Among 10 crystals of space group R3m that contain selenium, one with a minimum direct gap of 0.31 eV within 0.04 eV is searched for. Each candidate is calculated in turn with r2SCAN using VASP. Prior to these calculations, the structures had been relaxed with PBE+D3(BJ).

For each candidate, the known mean atomic mass is given in the following table.

| candidate | mean atomic mass (u) |
|---|---|
| WSeS | 98.29 |
| BiSbTe2Se | 132.98 |
| InSb3Se6 | 95.39 |
| ZrSeS | 67.42 |
| InSbSe3 | 94.70 |
| ScSbSe3 | 80.73 |
| SbAsSe3 | 86.72 |
| InSbTeSe2 | 104.42 |
| SbAsTe2Se | 106.17 |
| Sc2Sb2Te3Se3 | 95.31 |

In choosing among the candidates, use is made of the observation that, for crystals of space group R3m that contain selenium, a higher mean atomic mass mostly goes with a smaller minimum direct gap. The first candidate is InSbTeSe2, with a minimum direct gap of 0.39 eV. Too high. A higher mean atomic mass is chosen next, that of SbAsTe2Se (106.17 u), which yields 0.32 eV. This crystal is therefore the one that was sought, and the search ends.